## Biaxial strain in the (001) plane and the density of Si3Ge3N8 (Pm)

The question here is at which biaxial strain in the (001) plane the density of Si3Ge3N8 (Pm) comes within 0.01 g/cm³ of 4.20 g/cm³. I answered it with PBE calculations in VASP 6.6.1. Only the settings -0.5, 0, +0.5 and +1 % are open to calculation here.

A first calculation at 0 % gives 4.23 g/cm³. The current value is too high. From physics, stretching a crystal usually lowers its density. The next setting is therefore +1 %, and there the value is 4.18 g/cm³. The linear estimate from the last two runs is about +0.60 %. I used +0.5 %, the nearest setting available, and it gives 4.20 g/cm³. This is within the tolerance, so I ended the search here.